The aim is to find the biaxial strain in the (010) plane at which the mean nearest-neighbour distance of CrGaF5 (Immm) equals 1.9387 Å to within 0.0020 Å. Calculations were performed with SevenNet-0 in SevenNet. Calculations are available only at 0, +1.5, +3 and +4.5 %.

The first run, at 0 %, gives 1.9153 Å. It is known that stretching a crystal usually moves its atoms apart. As the value so far is too low, the next run used +3 % and yielded 1.9394 Å. This value lies within the tolerance of the target, and the search stops here.